Question: what pressure gives Sc2AlInN4 (Pmmm) a mean nearest-neighbour distance of 2.1062 Å, within 0.0030 Å? Runs at several settings with LDA in CP2K 2026.2 answer it. Only the following settings can be run: 0, 5, 10, 15 and 20 GPa.

We start at 0 GPa and obtain 2.1345 Å. The value so far is too high. Since pressure usually brings the atoms closer together, the next setting should lie on the side that corrects this, so the next run uses 10 GPa. It gives 2.1058 Å.

With this, the target 2.1062 Å is met within the tolerance. The search is complete. Exactly 2.1062 Å would correspond to about 9.86 GPa, interpolated between the runs.